Target: a lattice thermal conductivity at 300 K of 17.0 W/(m K) ± 0.2 W/(m K) for GaCuO2 (R-3m). The setting varied is pressure, and each run is a PET-OMAD-S calculation in UPET 0.3.1. The available settings are limited to 0, 2.5, 5 and 10 GPa.

A first calculation at 0 GPa returns 16.1 W/(m K).

An undershoot at the very first run, which used the outermost setting, leaves a single direction open. Moving one step in that direction, to 2.5 GPa, gives 17.0 W/(m K).

The result falls within the tolerance, which completes the search.